Search over pressure for a given density in AlIr (CsCl type)

For AlIr (CsCl type), the pressure that gives a density of 13.77 g/cm³, within 0.02 g/cm³, is sought here with vdW-DF-C09 in SIESTA. Calculations can be carried out only at the following settings: 0, 2, 4, 6 and 8 GPa.

The search starts at 4 GPa, which gives 13.66 g/cm³.

At this stage the value is too low. Given that pressure raises the density, 6 GPa is the setting to try next, and it gives 13.77 g/cm³.

Here the result falls within the tolerance, which concludes the search.